**Share of P replaced by N required for a given lattice parameter c of Al3Ga2InP6 (Cm)**

For Al3Ga2InP6 (Cm), the share of P replaced by N was sought at which the lattice parameter c equals 5.57 Å to within 0.06 Å, using SIESTA with PBE. Of all conceivable settings, runs are possible only at 0, 16.7, 66.7, 83.3 and 100 %.

An initial calculation at 16.7 % resulted in 6.67 Å.

As the result lies above the target and the trend is not yet known, a second point was calculated at 66.7 %, with the result 6.01 Å.

The step was too small. A run further along, at 83.3 %, resulted in 5.83 Å.

The change was in the right direction but insufficient, and 100 % was therefore tried next, yielding 5.60 Å.

The target of 5.57 Å is thereby met within the tolerance, and the search was stopped.